This search runs through 13 crystals that contain lead, one LDA calculation in GPAW at a time, until a formation energy of −0.7426 eV/atom, within 0.1000 eV/atom, turns up. For each candidate, the table lists the mean atomic mass, which is known beforehand.

| candidate | structure | mean atomic mass (u) |
|---|---|---|
| PtPbTeSe | R3m | 152 |
| RbLiPb2Cl6 | P4/mmm | 72 |
| TiTaPb2O6 | P4/mmm | 74 |
| La2HfPbO6 | P2_1/c | 76 |
| ZrHfPb2O6 | P4/mmm | 78 |
| MgPb2Se3 | P-3m1 | 113 |
| Pb3SeS2 | P-3m1 | 127 |
| AgPb | P4/mmm | 158 |
| RbNaPb2Cl6 | P4/mmm | 74 |
| YCdPb | half-Heusler | 136 |
| Zr2SnPbO6 | Pmm2 | 60 |
| PbSnS2 | Pmm2 | 98 |
| Ca2Au2Pb | P4/mbm | 136 |

The search draws on a trend in earlier results for crystals that contain lead. Those with a higher mean atomic mass mostly show a higher formation energy. The first candidate is YCdPb, and its formation energy comes out at −0.2408 eV/atom. Since the value lies above the target, we choose Pb3SeS2 for its lower mean atomic mass, 127 u. Its result is −0.5839 eV/atom. A linear estimate from the last two results points to a mean atomic mass near 123 u. The closest candidate left is MgPb2Se3, at 113 u, which yields −0.7419 eV/atom. This is the crystal the search is after, found after three runs.